The question is at which biaxial strain in the (001) plane the mean nearest-neighbour distance of RuO2 (rutile) reaches 1.918 Å, within 0.003 Å. Calculations with PBEsol in Quantum ESPRESSO answer it. No runs can be made at settings other than -2.4, -1.2, 0, +1.2 and +2.4 %.

A first run at 0 % gives 1.934 Å. Status: the value is too high. Known relation: stretching a crystal usually moves its atoms apart. Next setting: -1.2 %. Result: 1.919 Å. This lies within the tolerance. The search ends after two runs.